**Determination of the pressure at which BaSi2 (P6/mmm) reaches a specified mean nearest-neighbour distance**

This entry records the search for the pressure at which the mean nearest-neighbour distance of BaSi2 (P6/mmm) reaches 2.714 Å, within 0.001 Å. Each run is a PBEsol calculation performed in VASP. Calculations are available only at the following settings: 0, 0.5, 1, 1.5 and 2 GPa.

A first calculation at 0 GPa returns 2.728 Å. So far the result is too high. It is known that pressure usually brings the atoms closer together. The search therefore moves to 0.5 GPa, which yields 2.721 Å.

Linear estimation from the two latest results suggests a setting of about 1.00 GPa. The nearest one available, 1 GPa, returns 2.714 Å. This lies within the tolerance around the target of 2.714 Å, and the search ends after three runs.